The task: find among 12 point defects in crystals that contain germanium one whose maximum gap near the Fermi level is 1.35 eV, within 0.09 eV. I worked through the candidates one at a time with PBEsol in VASP 6.6.1.

Before choosing, it helps to look at the distance to the site's neighbours of the candidates, which earlier calculations have already supplied. The table below gathers them.

| candidate | crystal structure | defect | mean distance to neighbours (Å) |
|---|---|---|---|
| SiGeO4 | Cmmm | Ag-doped, −2.25% biaxial strain in the (001) plane, cell of 24 atoms | 1.98 |
| Ge3N4 | Fd-3m | 16.7% In | 2.05 |
| SiGe | zinc blende | B-doped, cell of 32 atoms | 2.12 |
| GeSnO4 | Cmmm | Hf-doped, cell of 24 atoms | 2.06 |
| Si13Ge3 | Cm | Al-doped, cell of 32 atoms | 2.43 |
| ZrHfGe2O8 | I-4 | 25% Ga | 1.86 |
| Zn2GeSnO6 | R3 | Ga-doped, cell of 40 atoms | 1.99 |
| GeSiC2 | P-4m2 | N-doped, cell of 32 atoms | 1.93 |
| ZnGeP2 | I-42d | 10% Au | 2.38 |
| Si2GeSnO8 | Immm | 16.7% Al | 1.91 |
| SiGe2Sn3N8 | Pm | 12.5% C | 1.84 |
| Si5Ge | I-4m2 | Al-doped, cell of 30 atoms | 2.43 |

Among point defects in crystals that contain germanium, earlier results suggest that a larger distance to the site's neighbours mostly goes with a smaller maximum gap near the Fermi level. That gave me a way to choose.

First up is Al-doped Si5Ge, with a maximum gap near the Fermi level of 0.40 eV. The result is below the target, so I picked B-doped SiGe, whose distance to the site's neighbours is smaller at 2.12 Å. It gives 0.40 eV. That is too low, so next comes a crystal with a smaller distance to the site's neighbours: Si2GeSnO8 with 16.7% Al, with 1.91 Å. It gives 2.53 eV. A straight line through the last two results puts the target at a distance to the site's neighbours of about 2.03 Å. Of the remaining candidates, Ge3N4 with 16.7% In comes nearest (2.05 Å), and it gives 1.32 eV. That value is what I was looking for, so the search ends with this crystal.